### Search over thickness of a film with (11-20) faces for a wanted minimum direct gap of CdS (wurtzite)

It was to be found at which thickness of a film with (11-20) faces the minimum direct gap of CdS (wurtzite) comes to 2.66 eV, within 0.02 eV. For this, calculations were run with HSE06@PBE in GPAW. Before these calculations, the structures were relaxed with PBEsol. Runs can only be carried out at the following settings: 6.2, 8.3, 10.3 and 12.4 Å.

A first run was made at 8.3 Å and gave 2.80 eV.

Too high a value was obtained, and one run does not show which way to go. A second run at 12.4 Å gave 2.58 eV.

Since the target falls between the results at 8.3 Å and at 12.4 Å, 10.3 Å was taken next, lying between them. It gave 2.67 eV.

This agrees with the target of 2.66 eV within the tolerance. In total, three runs were made.